Which of 12 crystals of space group P-1 has a minimum direct gap of 3.812 eV, within 0.100 eV? We calculate the minimum direct gap one candidate at a time with HSE06@PBE in GPAW. The geometries used here come from earlier relaxations with PBE.

The candidates and their known mean atomic mass are as follows.

| candidate | mean atomic mass (u) |
|---|---|
| AlPbH2O2F3 | 36.1 |
| Ag2CO3 | 46.0 |
| Li2BiAsCl12 | 45.2 |
| HfSiGe2O8 | 40.0 |
| ZnAgP2HO7 | 29.0 |
| NaZnP2HO7 | 21.9 |
| BiSbAs2O10 | 45.8 |
| Rb4SnO4 | 58.3 |
| Hg2B2O5 | 55.9 |
| ZnCdPt2F12 | 49.7 |
| Bi3SbO7 | 78.2 |
| Cd2B2O5 | 36.3 |

We are guided by a trend from earlier results for crystals of space group P-1: a higher mean atomic mass mostly comes with a smaller minimum direct gap.

1. The first result, for Li2BiAsCl12, is 1.511 eV.
2. Since the value falls short, we try NaZnP2HO7, whose mean atomic mass is lower at 21.9 u. It gives 6.505 eV.
3. By a linear estimate the target lies at a mean atomic mass of about 34.5 u. AlPbH2O2F3 (36.1 u) is the nearest candidate left and gives 6.031 eV.
4. The value is above the target. The next candidate should have a higher mean atomic mass. HfSiGe2O8 has 40.0 u, and it gives 3.887 eV.

This is the crystal we were after, which completes the search.